Tuning the band gap of Al2O3 (C2/m) by pressure

This study addressed the pressure required for a band gap of 4.75 eV in Al2O3 (C2/m), within 0.02 eV. The band gap was calculated with PBEsol using VASP 6.6.1. Only the settings 0, 2.5, 5, 7.5 and 10 GPa were available for the calculations.

We started at 0 GPa and obtained 4.54 eV. An extreme setting was used first, and its result was too low. This left settings on one side only. Of these, 2.5 GPa was calculated next, with a result of 4.65 eV. A straight line through the last two runs reached the target at about 4.8 GPa. The nearest available setting, 5 GPa, gave 4.75 eV. With this value within the tolerance, the search ended.